# Tuning the lattice parameter c of Na3Sb (Pmm2) by pressure

To establish the pressure that gives Na3Sb (Pmm2) a lattice parameter c of 5.6296 Å, within 0.0200 Å, a series of PBEsol calculations is run in VASP. Calculations are available only at 0, 1, 2 and 4 GPa.

Initially, a run is made at 0 GPa. It returns 5.9994 Å. So far the result is too high. It is known that pressure usually shortens the lattice parameters. The search therefore moves to 1 GPa, and the result there is 5.8836 Å.

A straight line through the last two runs reaches the target at about 3.2 GPa. The nearest available setting lies at 4 GPa, where the result is 5.6423 Å. This satisfies the tolerance. The search therefore ends, having required three runs in total.